Goal: find one of 12 crystals that contain sulfur with a minimum direct gap of 1.239 eV, within 0.060 eV. Candidates are calculated one by one with PBE+D3(BJ) in Quantum ESPRESSO 7.5. The structures used here come from an earlier relaxation with PBE.

Each candidate's mean atomic mass is already known. It is listed below.

<table>
<tr><th>candidate</th><th>mean atomic mass (u)</th></tr>
<tr><td>Zn3HgSe2S2 (Pmm2)</td><td>77.35</td></tr>
<tr><td>MgZnCd2S4 (Pmmm)</td><td>55.34</td></tr>
<tr><td>Zn4TeSe2S (P3m1)</td><td>72.39</td></tr>
<tr><td>Zn4TeS3 (Cm)</td><td>60.66</td></tr>
<tr><td>Zn5Se2S3 (R3m)</td><td>58.10</td></tr>
<tr><td>AlGaIn2S6 (Cm)</td><td>51.87</td></tr>
<tr><td>ZnS (R3m)</td><td>48.72</td></tr>
<tr><td>ZnS (NiAs type)</td><td>48.72</td></tr>
<tr><td>Zn2Cd2SeS3 (P3m1)</td><td>66.34</td></tr>
<tr><td>GaInAg2S4 (I-4)</td><td>66.07</td></tr>
<tr><td>Mg2Zn2SeS3 (P3m1)</td><td>44.32</td></tr>
<tr><td>NaS (P6_3/mmc)</td><td>27.52</td></tr>
</table>

Earlier results for crystals that contain sulfur show that those with a higher mean atomic mass mostly have a smaller minimum direct gap. This guides the choice. The first candidate is Zn4TeS3. Its minimum direct gap comes out as 0.803 eV. Below the target, so we move to a lower mean atomic mass. ZnS (R3m) has 48.72 u and gives 2.028 eV. Linear estimate: a mean atomic mass of about 56.41 u. Nearest remaining candidate: MgZnCd2S4 (55.34 u). Result: 0.354 eV. By a straight line through the last two points, the target lies at a mean atomic mass near 51.84 u. We pick AlGaIn2S6, with 51.87 u. It gives 1.297 eV. This crystal is the match. The search took four runs.